**Biaxial strain in the (001) plane required for a given mean nearest-neighbour distance of CaLi2GeO4 (I-42m)**

Calculations with PW91 in Quantum ESPRESSO 7.5 are used to find the biaxial strain in the (001) plane that gives CaLi2GeO4 (I-42m) a mean nearest-neighbour distance of 1.899 Å, with a tolerance of 0.001 Å. Runs are available at -1.5, -1, -0.5 and 0 % and at no intermediate or further settings.

A first run at -1.5 % results in 1.896 Å. It is known that stretching a crystal usually moves its atoms apart. With the current value too low, this points to -0.5 % as the next setting. The run gave 1.902 Å. A straight line through the last two runs reaches the target at about -1.00 %. The nearest available setting is -1 %, which gives 1.899 Å. This is sufficiently close to the target of 1.899 Å, so the search ends after three runs.